Using VASP at the r2SCAN+D3(BJ) level, we search for the pressure at which GePBr (P6_3mc) attains a density of 4.53 g/cm³, to within 0.02 g/cm³. The search is restricted to the discrete settings 0, 1, 2 and 3 GPa.

At 0 GPa, the first run returns 4.38 g/cm³. The result to date is too low. It is established that pressure raises the density, so the search continues with 2 GPa, for which a value of 4.63 g/cm³ is obtained. The last two runs, joined by a straight line, indicate a setting of about 1.2 GPa. The nearest available choice is 1 GPa, returning 4.52 g/cm³. The result agrees with 4.53 g/cm³ to within the tolerance, so the search ends here, after three runs in total.